**Finding the share of Se replaced by S that gives MgCd4HgSe6 (Cm) a target volume per atom**

The aim is to find the share of Se replaced by S that brings the volume per atom of MgCd4HgSe6 (Cm) to 24.5 Å³, with a tolerance of 0.2 Å³. Runs were done with PBEsol in VASP. Only a fixed set of settings can be used for the runs, namely 0, 33.3, 50, 83.3 and 100 %.

At 33.3 %, a value of 26.8 Å³ is obtained. Too high a value is obtained. To find the direction, a further run was made at 50 %, with a result of 26.2 Å³. The linear estimate based on the last two points is about 97 %. Since 100 % is the nearest setting that can be used, it was run next and yields 24.5 Å³. With this, the tolerance is satisfied and the search was stopped.